### Selecting from crystals of space group Pm-3m by formation energy

Sought is the one among 14 crystals of space group Pm-3m whose formation energy equals -0.3207 eV/atom within 0.0800 eV/atom. Each candidate is calculated in turn with PBE using Quantum ESPRESSO.

Known values of volume per atom, from earlier calculations, are collected in the table below for all candidates.

```
candidate  volume per atom (Å³)
Y4PS3                    21.497
TiGa3N4                   9.949
Ca3PbO                   23.138
MgNi3B                   11.553
Ba3CaCl8                 31.582
La4Se3S                  27.726
Sc3InN4                  11.885
ScAl3N4                   9.389
GaCd3N                   19.977
Na4H3Cl                  17.828
ZnNi3C                   10.707
Y4PSe3                   23.597
ZnNi3N                   10.666
Y4PTe3                   27.652
```

Since earlier results for crystals of space group Pm-3m show a lower formation energy mostly where the volume per atom is larger, the candidates are chosen with this in mind.

Starting with ZnNi3C, the calculation gives -0.0726 eV/atom. The next candidate, Sc3InN4, has a larger volume per atom (11.885 Å³), as the last result was too high. It gives -1.3157 eV/atom. Too low. Moving to a smaller volume per atom, the next choice is MgNi3B (11.553 Å³), which yields -0.2744 eV/atom. The target of -0.3207 eV/atom is met within the tolerance by this crystal, and no further candidates are needed.